## Finding the share of Si replaced by Ge that gives SiO2 (P4_2/mnm) a chosen density

The question here is at which share of Si replaced by Ge the density of SiO2 (P4_2/mnm) reaches 5.128 g/cm³, within 0.090 g/cm³. We answer it with calculations using MACE-MPA-0 in MACE 0.3.16. Results can be looked up for the settings 0, 25, 50, 75 and 100 %, but not for any intermediate setting.

We start at 0 %, which gives 4.095 g/cm³. With the first run at the edge of the range and its value too low, there is just one direction left. We continue with 25 % and obtain 4.643 g/cm³. A straight line through the two latest points meets the target at roughly 47 %, so the next run is at the nearest available setting, 50 %. It yields 5.133 g/cm³. The result lies within the tolerance, and no further runs are needed.